The question addressed is which biaxial strain in its plane gives Sn2SO (single layer) a band gap of 1.591 eV to within 0.020 eV. The answer comes from a series of SCAN calculations in VASP 6.6.1. A prior relaxation with PBEsol provided the crystal structures on which these calculations are based. Calculations are limited to a fixed set of settings, namely -2, -1, 0, +1 and +2 %.

Starting at 0 %, the workflow obtains 1.749 eV. As the result is too high and the direction of change is not yet known, the workflow tries +2 % next and obtains 1.948 eV. A straight line through the last two runs reaches the target at about -1.6 %. The nearest available setting is -2 %, which gives 1.580 eV. This result lies within the tolerance around the target of 1.591 eV, so the search stops here after three runs.